Choosing a crystal with a set band gap from a group of crystals that contain zinc

Among 13 crystals that contain zinc, the aim was to find one with a band gap of 5.93 eV, within 0.20 eV. Each candidate was calculated separately with HSE06@PBE in GPAW. The atomic positions and cell shapes came from an earlier relaxation with PBEsol. The following table lists the candidates with their mean atomic mass, which did not need to be calculated.

| candidate | mean atomic mass (u) |
|---|---|
| Zn4TeSeS2 (I-42m) | 67 |
| MgZnO2 (Ima2) | 30 |
| ZnCdHgSe3 (C222_1) | 103 |
| MgZn3O4 (Cc) | 36 |
| ZnSO4 (I-4) | 27 |
| Mg2Zn2SiGeO8 (Cm) | 29 |
| Mg3ZnSi4O12 (C2) | 22 |
| Zn3Bi2S2Cl8 (C2/m) | 64 |
| NaLiZnS2 (I-4m2) | 32 |
| ZnCdGeO4 (Pmma) | 45 |
| Zn3WN4 (Pmn2_1) | 55 |
| Zn2Sn3O8 (P6_3mc) | 47 |
| Zn3WN4 (P2_1) | 55 |

Earlier results showed a trend for crystals that contain zinc: those with a higher mean atomic mass mostly had a smaller band gap. This guided which candidate was tried.

The first candidate was MgZnO2, with a calculated band gap of 3.58 eV. The value was too low. The next candidate therefore had a lower mean atomic mass: Mg3ZnSi4O12, with 22 u, which gave 6.06 eV. This was the crystal that was being looked for, so the search ended.